Calculations with r2SCAN+rVV10 in VASP 6.6.1 are used to search 11 point defects in crystals that contain nickel for a change in volume per atom of 2.1 %, within 0.2 %. One candidate is calculated at a time.

For each candidate, the distance to the site's neighbours is already known from previous calculations and is listed below.

| candidate | crystal structure | defect | mean distance to neighbours (Å) |
|---|---|---|---|
| CoNi4Si10 | Immm | 10% In | 2.649 |
| LaNi2P2 | I4/mmm | 25% S | 2.456 |
| NiIClO8 | R3 | N-doped, cell of 33 atoms | 1.493 |
| NiPtSi2 | Pmn2_1 | 25% In | 2.808 |
| ZrNi2Si2 | I4/mmm | 25% Ga | 2.329 |
| Zn4Ni3Cu | I4/mmm | 16.7% Ag, +1.6% biaxial strain in the (001) plane | 2.636 |
| CoNi2PtSi4 | Pm | 25% Ga | 2.496 |
| Ni11Ge2Te4 | P4mm | 25% S | 2.189 |
| MgNi | CsCl type | Ag-doped, cell of 32 atoms | 2.685 |
| CoNiRu | P3m1 | 25% Au | 2.627 |
| FeCoNiPt | P2/m | 25% Zn | 2.617 |

For point defects in crystals that contain nickel, earlier results indicate that the change in volume per atom is mostly larger where the distance to the site's neighbours is larger. This trend is used to select the next candidate. The initial candidate is Zn4Ni3Cu with 16.7% Ag, which gives 3.5 %. To lower the result, the next crystal has a smaller distance to the site's neighbours: CoNi2PtSi4 with 25% Ga, at 2.496 Å. Its calculation gives 2.6 %. From a straight line through the previous two results, the target should lie at a distance to the site's neighbours of about 2.418 Å. The nearest remaining crystal, LaNi2P2 with 25% S at 2.456 Å, gives 4.9 %. The value for LaNi2P2 with 25% S departs from the target in the direction opposite to that expected. Factors other than the distance to the site's neighbours are therefore involved. The search is continued. Since the result exceeds the target, the next candidate should have a smaller distance to the site's neighbours. This is Ni11Ge2Te4 with 25% S (2.189 Å), which gives -4.3 %. Using a linear estimate from the last two results, the target corresponds to a distance to the site's neighbours of about 2.375 Å. ZrNi2Si2 with 25% Ga is closest with 2.329 Å, and its calculation yields 2.1 %. This crystal matches the target of 2.1 % within the tolerance. The search ends after five runs.